## Finding a crystal with a wanted effective electron mass among crystals that contain arsenic

The question was which of 10 crystals that contain arsenic has an effective electron mass of 0.20 mₑ, within 0.02 mₑ. The effective electron mass had to be calculated with PBEsol in VASP 6.6.1 for one candidate at a time. Earlier calculations provide the minimum direct gap for all of the candidates, which I list here.

```
candidate	minimum direct gap (eV)
AlGa2SbAs2 (Imm2)	0.4
Ga8As5P3 (R3m)	0.8
KSnAs (P6_3mc)	0.5
PbSbAsO6 (P-31c)	2.4
NaAsCO (R3m)	3.0
Na2Be2SbAs (P-6m2)	0.9
CaMgAsBr (Pmm2)	1.2
GaIn2AsP2 (I-4m2)	0.4
SrAs2C (R-3m)	0.6
Al6SbAs5 (P31m)	1.3
```

In earlier results for crystals that contain arsenic, the minimum direct gaps and effective electron masses mostly rise together, a larger minimum direct gap going with a larger effective electron mass. I used this when choosing among the candidates.

1. The search began with Na2Be2SbAs, which gave 0.45 mₑ.
2. To bring the value down, the next crystal needed a smaller minimum direct gap. I took AlGa2SbAs2, with 0.4 eV, and the result was 0.04 mₑ.
3. The last two results, taken on a straight line, point to a minimum direct gap of about 0.6 eV. With 0.6 eV, SrAs2C comes nearest of the remaining candidates, and its result was 0.20 mₑ.

The search can stop here, as this crystal matches the target value, 0.20 mₑ.